## Screening crystals that contain molybdenum for a given minimum direct gap

The search looks among 11 crystals that contain molybdenum for one with a minimum direct gap of 0.76 eV, within 0.03 eV. Each candidate is calculated in turn with PBE in CP2K 2026.2. The geometries come from an earlier relaxation with PBE+D3(BJ).

The mean atomic mass of each candidate is already known. It is listed below.

```
candidate	structure	mean atomic mass (u)
Mo4SeS7	Cm	57.3
WMoTeSe3	C2/m	107.4
W3MoTe3Se5	Pm	118.8
WMoSe4	Pmma	99.3
Mo2Se3S	P-6m2	76.8
W2MoTeS5	Cm	83.5
WMoSeS3	Cm	75.8
WMoTeSe3	Imm2	107.4
WMoSe4	P-6m2	99.3
W3MoS8	Imm2	75.3
W3MoSe5S3	P3m1	94.9
```

In crystals that contain molybdenum, the mean atomic mass and the minimum direct gap mostly move in opposite directions, as earlier results show. Those with a higher mean atomic mass thus tend to have a smaller minimum direct gap. This guided the search.

The first calculation, for Mo2Se3S, gives 0.88 eV. This exceeds the target. W2MoTeS5 is chosen next, since its mean atomic mass of 83.5 u is higher. The result is 1.48 eV. Contrary to the rule of thumb, W2MoTeS5 gives a result further from the target. The mean atomic mass does not account for everything. The search continues. With the value too high, the next candidate is W3MoTe3Se5, with a higher mean atomic mass (118.8 u). It yields 0.77 eV. This is the crystal that was looked for. No further crystals were checked.